Looking among crystals of space group P2/c for one with the wanted net spin moment per atom

Among 11 crystals of space group P2/c, I looked for one with a net spin moment per atom of 1.1 μB to within 0.1 μB. The calculations were done with PBEsol in VASP 6.6.1, one candidate at a time. For reference, these are the volumes per atom of the candidates, known from earlier calculations:

```
candidate   volume per atom (Å³)
NbFeO4                    10.802
NaMnO2                    10.630
NdTaO4                    12.930
FeNiB2                     7.745
DyTaO4                    12.199
FeCo                      10.864
NiWO4                     10.426
Co4PdPt2Ir                12.849
GdTaO4                    12.460
MnWO4                     11.224
FeWO4                     10.809
```

For crystals of space group P2/c, earlier results suggest that the volume per atom and the net spin moment per atom mostly rise together: a larger volume per atom tends to mean a larger net spin moment per atom. I chose the candidates with this in mind. The first calculation, for FeNiB2, gave 0.1 μB. Since the result is below the target, I moved to a larger volume per atom and took NiWO4 (10.426 Å³), which gave 0.3 μB. The result lies below the target. The next candidate was GdTaO4, with a larger volume per atom of 12.460 Å³, and it gave 1.2 μB. That matches the target of 1.1 μB within the tolerance, so this is the crystal I was looking for. It took three runs to find it.